Which biaxial strain in the (0001) plane puts the density of Hf2Se3S (P3m1) at 7.092 g/cm³, within 0.008 g/cm³? Calculations with optB88-vdW in CP2K 2026.2 settle it. Runs are only available at -1.5, -1, -0.5 and 0 %.

I started at 0 % and got 6.984 g/cm³. The value is too low, and since stretching a crystal usually lowers its density, the next run uses −1 %. It gives 7.090 g/cm³. −1 % does it, with 7.090 g/cm³ against the target of 7.092 g/cm³. Total: two runs.